Tuning the minimum direct gap of TiO2 (Pnma) through the strain along [010] under uniaxial stress

Which strain along [010] under uniaxial stress gives TiO2 (Pnma) a minimum direct gap of 3.033 eV? We accept any result within 0.009 eV. To find out, we run r2SCAN calculations in the unnamed plane-wave code. Keep in mind that only a few settings are available. They are -1.5, 0, +1.5 and +3 %.

At -1.5 %, the first calculation yields 3.138 eV. The first run sat at one end of the range of settings, and its result came out too high. That leaves settings on one side only. The next run, at +1.5 %, gives 3.027 eV. This is within the tolerance. So the search stops here.